Question: which biaxial strain in the (0001) plane gives LaGaO3 (R-3c) a density of 7.095 g/cm³, to within 0.020 g/cm³? Runs with VASP at the PBE level settle it. The calculations are limited to -1.2, 0, +1.2 and +2.4 %.

A first calculation at +2.4 % yields 6.766 g/cm³. 0 % is run next, because the value is too low and stretching a crystal usually lowers its density. It gives 6.992 g/cm³.

From a straight line through the last two runs, the estimate is −1.1 %. The run at −1.2 %, nearest to it, gives 7.106 g/cm³. The target, 7.095 g/cm³, is met within tolerance, and the search ends.